One of 9 crystals that contain zirconium is wanted with a density of 6.46 g/cm³, within 0.20 g/cm³. Candidates are calculated one at a time with PBE, using VASP.

The table below lists the mean atomic mass of each candidate, which is already known.

| candidate | structure | mean atomic mass (u) |
|---|---|---|
| ZrNb2 | I4/mmm | 92.35 |
| ZrTaSi2 | Pmm2 | 82.09 |
| Zr6CN3 | R3 | 60.14 |
| Zr3TaGe2C2 | Cmm2 | 77.99 |
| KZrAgS3 | Cmcm | 55.73 |
| SrZrAg2Te4 | Cmm2 | 113.12 |
| Ba3ZrSn2O9 | P4/mmm | 58.98 |
| ZrVMnOs | F-43m | 96.83 |
| ZrVS8 | P422 | 39.86 |

In earlier calculations on crystals that contain zirconium, a higher mean atomic mass has mostly been accompanied by a higher density, which gives the search a sensible direction.

To start with, ZrTaSi2 is calculated and gives 8.03 g/cm³. That is too high, so the next candidate should have a lower mean atomic mass: Zr6CN3, with 60.14 u. It gives 6.77 g/cm³. On a linear estimate from the last two results, the target lies at a mean atomic mass near 54.74 u. KZrAgS3, with 55.73 u, is the closest of the remaining crystals and gives 3.92 g/cm³. Following a straight line through the last two points leads to a mean atomic mass of about 59.66 u. The best match left is Ba3ZrSn2O9, with 58.98 u, and the calculation returns 6.63 g/cm³. This is within the tolerance of the target value, so this crystal is the answer.